## Search over biaxial strain in the (0001) plane for a target volume per atom of Si2Ge7Sn (R3m)

The aim was to find the biaxial strain in the (0001) plane at which the volume per atom of Si2Ge7Sn (R3m) reached 24.5 Å³, within 0.1 Å³. This was answered with PBE calculations in VASP. Runs were possible only at the following settings: 0, +0.75, +1.5 and +2.25 %.

At 0 %, the first run gave 24.2 Å³. So far the value had been too low. It is known that stretching a crystal usually gives it more volume. On that basis +0.75 % was chosen next, and it gave 24.5 Å³. The value lay within the tolerance, which ended the search.